Using PBE+D3 in GPAW 26.7.0, we determined the biaxial strain in the (001) plane required for the strain normal to the plane of CeO2 (fluorite) to equal -0.6 % within 0.1 %. Runs are available at -1, -0.5, +0.5 and +1 % and at no other settings.

The first calculation, at -0.5 %, gave 0.3 %.

The current result was too high, and given that a crystal that is stretched in a plane usually gets thinner across it, the appropriate next setting was +1 %. This run returned -0.6 %.

The result is within the tolerance, and no further runs were needed. In total the search took two runs.